In this exercise we search among 13 crystals of space group C2/m for one whose density is 4.03 g/cm³ within 0.30 g/cm³. Each candidate is calculated in turn with MACE-MPA-0 in MACE.

The table below gives the mean atomic mass of each candidate, which is known in advance.

| candidate | mean atomic mass (u) |
|---|---|
| LiAg4Cl5 | 61.6 |
| TiZnTl2S4 | 81.3 |
| Li2TaBiN4 | 57.5 |
| Zn6Se5S | 68.3 |
| AlRh | 64.9 |
| AlB5O | 13.9 |
| TaW6 | 183.4 |
| Ca2CdC3N6 | 26.1 |
| Sr2RuSnO6 | 49.1 |
| NaSc2AuO4 | 46.7 |
| Ni12PdPt2 | 80.1 |
| BaCO3 | 39.5 |
| Ba2PbBiO6 | 78.7 |

Earlier results for crystals of space group C2/m show that those with a higher mean atomic mass mostly have a higher density, and we use this to guide the choice among the candidates. The search opens with TiZnTl2S4, whose density is 5.94 g/cm³. This is too high, so we turn to a crystal with a lower mean atomic mass: LiAg4Cl5, whose mean atomic mass is 61.6 u. It gives 4.78 g/cm³. From a linear estimate through the last two results, the target should lie at a mean atomic mass near 48.9 u. Of the candidates still open, Sr2RuSnO6 at 49.1 u is nearest. It gives 6.14 g/cm³. With Sr2RuSnO6 the value moved the wrong way, which shows that the mean atomic mass is not the only thing that matters. We carry on. We are above the target and therefore move to a lower mean atomic mass. For Ca2CdC3N6, at 26.1 u, we find 2.97 g/cm³. A straight line through the last two results puts the target at a mean atomic mass of about 33.8 u. Of the candidates left, BaCO3 comes nearest with 39.5 u, and it gives 3.98 g/cm³. This crystal is therefore the one we were looking for.